# Selecting from crystals of four elements by effective electron mass

Which of 10 crystals of four elements has an effective electron mass of 0.16 mₑ, within 0.02 mₑ? The effective electron mass is calculated with MS2 in VASP, one candidate at a time. Before these calculations, each structure was relaxed with PBE.

Earlier calculations give the following minimum direct gap for the candidates.

```
candidate    structure  minimum direct gap (eV)
ZnHgSiS4           I-4                     2.32
La2LuAlO6       P4/mmm                     2.45
ZnHgSiTe4          I-4                     1.30
ZnHgSiSe4          I-4                     1.61
LiMg6GaO8       P4/mmm                     3.15
Mg2Zn5CdSe8        R3m                     1.35
HfTiPb2O6         Pmm2                     2.62
La2YScO6            Pm                     3.73
La2YAlO6            Pm                     3.61
LaAl2BiO6        I-42m                     2.65
```

Among crystals of four elements, a larger minimum direct gap has mostly gone with a larger effective electron mass in earlier results, and the choice follows this.

LaAl2BiO6 is run first and yields 0.30 mₑ. Above the target. A smaller minimum direct gap is tried with ZnHgSiSe4 (1.61 eV), which gives 0.17 mₑ. This is the crystal the search was for, and no further candidate is checked.